The band gap of CO2 (Pbcn) depends on the pressure, and the task is to find the setting at which it equals 8.57 eV within 0.02 eV. All calculations use HSE06+D3 in VASP. For this question, the available settings are 0, 2, 4 and 8 GPa. Runs at any setting in between cannot be made.

The initial run is made at 0 GPa and gives 8.35 eV.

The search began at one of the two extreme settings, and the value obtained there was too low. This leaves only the settings on a single side as options, and 2 GPa was run next. It gave 8.48 eV.

The last two runs define a straight line that crosses the target at about 3.4 GPa. Of the available settings, 4 GPa is closest, and it yields 8.58 eV.

With this result the target of 8.57 eV is met within the tolerance, and the search ends.